Calculations with revTPSS in VASP 6.6.1 serve to determine the biaxial strain in the (001) plane at which IrRu3 (Pmm2) reaches a density of states near the Fermi level of 0.93 states/eV per atom, within 0.01 states/eV per atom. All calculations start from structures relaxed with PBE. The accessible settings are limited to 0, +1.5, +3 and +4.5 %, and no intermediate values can be run.

A first run at 0 % yields 0.85 states/eV per atom. With the first run at the end of the available range and its result too low, all remaining candidates lie on one side. +3 % is tried next and gives 0.93 states/eV per atom. That result lies within the tolerance, so the search stops here after two runs.